At which pressure does the density of Ga2InP3 (R3) come to 4.45 g/cm³, within 0.02 g/cm³? This is determined by calculations with PBE in VASP. Runs can only be made at the following settings: 0, 1.5, 3 and 4.5 GPa.

Run 1 at 3 GPa: 4.42 g/cm³.

Status: the value is too low. It is known that pressure raises the density. Setting 4.5 GPa lies on the side this indicates, and its result is 4.50 g/cm³.

Outcome: no setting found. The results for the neighbouring settings 3 GPa and 4.5 GPa enclose the target, 4.45 g/cm³, but each lies outside the tolerance. Of the two, 3 GPa comes closest with 4.42 g/cm³, and interpolating linearly gives the target at roughly 3.6 GPa.